My goal was an in-plane stress of 1.4 GPa for Nb2O5 (Pbam), within 0.2 GPa, by adjusting the biaxial strain in the (001) plane. I did the calculations in the unnamed plane-wave code at the r2SCAN level. The settings available to me are -1.5, -0.75, +0.75 and +1.5 %, and nothing in between.

Starting at +1.5 %, I got a value of 1.8 GPa. The last result was too high, and since more stretching needs more tensile stress, -0.75 % was the sensible next setting. That run gave -0.7 GPa. The results at -0.75 % and +1.5 % enclose the target, and a run at +0.75 % between them gave 0.8 GPa. I ended without a setting that works. +0.75 % and +1.5 % are adjacent settings whose results bracket 1.4 GPa, yet both miss the tolerance. +1.5 % comes closest at 1.8 GPa, and interpolating linearly puts the target near +1.20 %.

For reference, this table lists every run from above in the order it was made.

\begin{tabular}{lr}
\hline
strain (\%) & in-plane stress (GPa) \\
\hline
1.5 & 1.8 \\
-0.75 & -0.7 \\
0.75 & 0.8 \\
\hline
\end{tabular}